The aim is to find, among 8 crystals that contain silicon, one with a longitudinal speed of sound of 5.3 km/s ± 0.1 km/s. Candidates are calculated one by one with PET-MAD-S 1.6 in UPET 0.3.1.

The mean atomic mass of each candidate is already known. It is listed below.

```
candidate  structure  mean atomic mass (u)
HfTi5Si4        P4/m                  53.0
Zr4WSi5         R-3m                  68.9
CdIrSi3         I4mm                  77.8
AgSi4           Fmmm                  44.0
GaPt6SiGe        P-6                 149.0
Ti2NbVSi8       C222                  38.7
Zr4AlSiN2      P-6m2                  56.0
VWSi2           Pmmm                  72.7
```

Earlier results for crystals that contain silicon show that those with a higher mean atomic mass mostly have a lower longitudinal speed of sound. This guides the choice. We start with Ti2NbVSi8, which gives 8.2 km/s. The result exceeds the target. We move to CdIrSi3, with a higher mean atomic mass of 77.8 u, and get 4.6 km/s. From a straight line through the last two points, the target lies near a mean atomic mass of 70.2 u. We take Zr4WSi5, at 68.9 u, and get 5.4 km/s. This is the crystal sought. The search ends after three runs.